Calculations with PBE in GPAW 26.7.0 are made for one candidate at a time, to find which of 12 crystals that contain silicon has a minimum direct gap of 3.33 eV within 0.10 eV. The mean nearest-neighbour distance of each candidate is known from earlier calculations and is listed below.

```
candidate         mean nearest-neighbour distance (Å)
Si3Ge (Pmma)                                    2.390
Si2SnS6 (C2)                                    2.184
Ca3SiSe (P3m1)                                  2.971
TiSi3C4 (P3m1)                                  1.919
Si2Ge (I-4m2)                                   2.403
Si3SnO8 (Fmm2)                                  1.650
Cd4SiSnO8 (P2/m)                                2.057
Si4Ge (C2/m)                                    2.380
TiSi2SnO8 (Immm)                                1.852
Si3Ge (P-3m1)                                   2.387
TiSiO4 (P2_1)                                   1.697
TiSiO4 (P-3m1)                                  1.703
```

For crystals that contain silicon, a larger mean nearest-neighbour distance has mostly been found together with a smaller minimum direct gap. The next candidate is chosen on this basis. The search starts with Si3Ge (Pmma), giving 0.59 eV. As the value is too low, Si3SnO8 is calculated next, its mean nearest-neighbour distance being smaller at 1.650 Å. The result is 3.37 eV. With this result, the search is concluded. This crystal meets the target.